The Young's modulus across crystals of four elements and the search for a target value

We ask which of 10 crystals of four elements has a Young's modulus of 90.03 GPa, within 4.00 GPa, and calculate the Young's modulus one candidate at a time with PBE in VASP 6.6.1.

The following table collects the formation energy of the candidates, taken from earlier calculations.

| candidate | structure | formation energy (eV/atom) |
|---|---|---|
| Tl2SnAs2S6 | P-3 | -0.31 |
| AlCuAsBr | I2_12_12_1 | -0.30 |
| NaLiNb2O6 | R3 | -2.57 |
| Li2AlBS4 | I-4 | -1.02 |
| Cs2Al2S3O | R-3m | -1.50 |
| Zn3HgSeS3 | P3m1 | -0.58 |
| CsRbTeBr6 | F-43m | -1.18 |
| BaLaGaO4 | I4mm | -2.63 |
| ScNbSi2O8 | I-4m2 | -2.89 |
| SrLi4Se2Br2 | P4/mmm | -1.49 |

Earlier work on crystals of four elements shows the Young's modulus mostly falling as the formation energy rises, so candidates with a higher formation energy are expected to have a lower Young's modulus.

The search starts with SrLi4Se2Br2 and yields 27.99 GPa.

The value falls short, so we move to NaLiNb2O6, with a lower formation energy of -2.57 eV/atom. It returns 91.53 GPa.

The search therefore ends with this crystal after two runs.